The question here is which pressure gives YSe (rock salt) a mean nearest-neighbour distance of 2.8675 Å, within 0.0009 Å. We calculate the mean nearest-neighbour distance with PBE, using CP2K 2026.2. Only the settings 0, 0.5, 1 and 1.5 GPa are open to us for calculations.

At 0.5 GPa, our first run yields 2.8788 Å.

The current value is too high, and pressure usually brings the atoms closer together. The next setting is therefore 1.5 GPa. It returns 2.8674 Å.

The result falls within the tolerance, so no further run is needed.

By interpolation between the runs, the value of exactly 2.8675 Å corresponds to about 1.491 GPa.